Using PBE+D3(BJ) in Quantum ESPRESSO, we determine at which biaxial strain in the (0001) plane the minimum direct gap of SnSeS (P3m1) comes to 0.98 eV, within 0.02 eV. The runs were limited to -1, -0.5, 0, +0.5 and +1 %, and any answer has to be chosen from among these settings.

A first calculation at 0 % yields 1.21 eV. This is too high, and with only one run it is not yet clear which way to go. A second run is therefore made at +1 %, giving 0.97 eV. The value is within the tolerance, which completes the search after two runs.